Locating a chosen surface energy among films that contain magnesium

Which of 14 films that contain magnesium has a surface energy of 0.432 J/m², within 0.040 J/m²? To find out, the surface energy is calculated with PET-OMat-S+D3(BJ) in UPET for one candidate at a time.

As a starting point, the mean nearest-neighbour distance of each candidate is taken from earlier calculations and shown in the table.

```
candidate,crystal structure,film,mean nearest-neighbour distance (Å)
MgO(001),rock salt,8.4 Å,2.1044
KMgAs(100),P4/nmm,11.4 Å,2.8763
Mg2Zn4Te3S3(010),Cm,6.2 Å,2.3868
Mg3Se2S(10-10),P-3m1,9.8 Å,2.5008
Mg3HgTe2S2(11-20),P3m1,10.8 Å,2.5217
Mg2CdO3(110),I4/mmm,4.4 Å,2.1218
MgZnSe2(11-20),P3m1,4.1 Å,2.4309
MgSnAs2(110),I-42d,8.7 Å,2.5925
LiMgN(101),P4_2/mmc,11.5 Å,2.0775
MgCd2Se3(10-10),P6_3mc,7.5 Å,2.5666
MgVO3(010),Cmcm,15.2 Å,1.8463
MgZnCd3Te5(11-20),R3m,6.8 Å,2.7311
MgSn2O3(010),P2_1/m,6.0 Å,2.0747
MgZn3O4(11-20),P3m1,8.1 Å,1.9388
```

Among films that contain magnesium, a larger mean nearest-neighbour distance has mostly gone together with a lower surface energy in earlier results, and the search makes use of this.

For LiMgN(101), the first candidate, the calculation gives 1.156 J/m². The result lies above the target. The next candidate therefore has a larger mean nearest-neighbour distance, namely MgZnCd3Te5(11-20) at 2.7311 Å, and gives 0.404 J/m². The crystal sought is therefore this one, found within the tolerance of the target after two runs.